Out of 13 crystals of space group Immm that contain oxygen, which one has a maximum zone-centre phonon frequency without LO shift of 507.3 cm⁻¹, to within 10.0 cm⁻¹? I calculated the candidates one by one with MACE-MPA-0 in MACE 0.3.16. Here is the volume per atom for each candidate, taken from earlier calculations:

| candidate | volume per atom (Å³) |
|---|---|
| Sc2TaNbO8 | 12.236 |
| HfTiTa2O8 | 11.898 |
| TaNbAl2O8 | 10.662 |
| Sc2TaN3O | 12.795 |
| Zr2TiO6 | 10.781 |
| Sr3Cu2O5 | 14.394 |
| HfSi2GeO8 | 9.545 |
| Y2TaNbO8 | 13.674 |
| Nb3RuO8 | 11.911 |
| Sr3Cd2O5 | 16.655 |
| Ir3SnO8 | 11.526 |
| FePb2O3 | 16.249 |
| Sr2PbO3 | 18.161 |

Among crystals of space group Immm that contain oxygen, the earlier results show a trend: a larger volume per atom mostly comes with a lower maximum zone-centre phonon frequency without LO shift. This tells us where to look.

Starting with Zr2TiO6, the calculated maximum zone-centre phonon frequency without LO shift is 631.6 cm⁻¹. That is too high, so the next candidate should have a larger volume per atom: Sc2TaN3O, with 12.795 Å³. It gives 827.9 cm⁻¹. Sc2TaN3O does not follow the rule of thumb: its result is further from the target. So other factors besides the volume per atom play a role. Since the result is too high, I moved to a crystal with a larger volume per atom, namely Sr2PbO3 (18.161 Å³), which gives 501.5 cm⁻¹. That is within tolerance, so this crystal is the answer to the search.